For Cd2SeS (P3m1), the biaxial strain in the (10-10) plane is varied until the minimum direct gap comes within 0.010 eV of 0.570 eV, with each setting calculated in VASP at the PBE level. Only the settings 0, +0.8, +1.6 and +2.4 % are available for runs.

At 0 %, a value of 0.642 eV is obtained in the first run. Because the first run was placed at the end of the available range and its value was too high, the search is restricted to the settings on one side. The next run uses +1.6 %, and 0.509 eV is obtained.

A linear estimate places the target at about +0.87 %. Since +0.8 % is the nearest setting available, the next run is made there, with a result of 0.576 eV. This is within the tolerance around the target of 0.570 eV, and the search is ended after three runs.